Target: a lattice parameter a of 4.021 Å for Ga3As2P (P3m1), within 0.002 Å. The setting varied is share of Ga replaced by Al, and the lattice parameter a is calculated with PBE using GPAW 26.7.0. Runs are available only at 0, 33.3, 66.7, 77.8 and 100 %.

Starting at 0 % yields 4.024 Å.

Run one was made at the end of the range and returned too high a value. That leaves settings on one side only. 66.7 % comes next and gives 4.009 Å.

Since the results at 0 % and 66.7 % bracket the target, the next run is at 33.3 %, which lies between them. Result: 4.016 Å.

Since the results for 0 % and 33.3 % enclose the target of 4.021 Å and both lie outside the tolerance, no available setting works. Of the two, 0 % is closer, giving 4.024 Å. A straight line between them meets the target near 12 %.